## Which pressure gives Ba2TiTaO6 (Fm-3m) the wanted lattice parameter a

Runs with WC in Quantum ESPRESSO were used to locate the pressure at which the lattice parameter a of Ba2TiTaO6 (Fm-3m) equals 8.054 Å to within 0.003 Å. Only 0, 1.5, 3 and 4.5 GPa are available as settings for the runs.

The first run is at 0 GPa and gives 8.075 Å.

So far the value is too high. The next setting follows from the fact that pressure usually shortens the lattice parameters, which points to 3 GPa. Its result is 8.032 Å.

Drawing a straight line through the last two results gives roughly 1.5 GPa. The next run is at 1.5 GPa, the nearest available setting, and gives 8.053 Å.

This is close enough to 8.054 Å, and the search ends after three runs.